**Search over share of Au replaced by Ag for a set lattice parameter a of CdAuSb (half-Heusler)**

Search for the share of Au replaced by Ag that brings the lattice parameter a of CdAuSb (half-Heusler) to 6.6763 Å, within 0.0006 Å, using PBE calculations in VASP 6.6.1. Only 0, 25, 50, 75 and 100 % can be run, and nothing else is available.

The first calculation, at 100 %, comes out at 6.6880 Å. An end setting was used first and its value is too high. Only one side is left to search, and 75 % comes next, with 6.6845 Å. A straight line through the last two runs reaches the target at about 16 %. Nearest available setting is 25 %, which gives 6.6784 Å. Drawing a straight line through the last two points puts the target near 8 %. The closest setting on offer is 0 %. Result: 6.6760 Å. This is close enough to 6.6763 Å, so the search ends here, after four runs.